The task is to find the strain along [010] under uniaxial stress at which Ge2N2O (Imm2) has a band gap of 2.370 eV, within 0.020 eV. The runs use PBE in Quantum ESPRESSO 7.5. The setting must be one of -3, -1.5, 0, +1.5 and +3 %, as no other runs are possible.

To begin, 0 % is tried, giving 2.470 eV. Too high so far. A second run at +3 %, needed to see the direction, gives 2.251 eV. Drawing a straight line through the last two results puts the target at about +1.4 %, so +1.5 % is run next and gives 2.367 eV. Here the result meets the target of 2.370 eV within the tolerance, and the search is finished.